The question now is which of 10 crystals that contain silicon has a maximum zone-centre phonon frequency without LO shift of 353.9 cm⁻¹, to within 10.0 cm⁻¹. I calculate the maximum zone-centre phonon frequency without LO shift with PET-MAD-S 1.6 in UPET, one candidate at a time.

Here is the mean nearest-neighbour distance of each candidate, as found in earlier calculations.

```
candidate	mean nearest-neighbour distance (Å)
ZrTiPt2Si4 (Pm)	2.553
HfMoSi (P3m1)	2.527
ZnCu2SiSe3S (P1)	2.268
ZrTiSi2 (P2_1/m)	2.533
Mo3Si5C8 (P3m1)	1.913
Pt2SiPb (Pmc2_1)	2.494
Ti2PtIrSi4 (Pm)	2.405
NbVSiC (R3m)	2.219
MoSiGe (Fdd2)	2.593
TiWSiC (R3m)	2.236
```

Among crystals that contain silicon, a larger mean nearest-neighbour distance has mostly gone with a lower maximum zone-centre phonon frequency without LO shift in earlier results, so I let that steer the search. For NbVSiC, the first candidate, I find 651.7 cm⁻¹. Too high, then. I move to MoSiGe, whose mean nearest-neighbour distance is larger at 2.593 Å, and get 356.0 cm⁻¹. The result lies within the tolerance of the target, which makes this the crystal I wanted.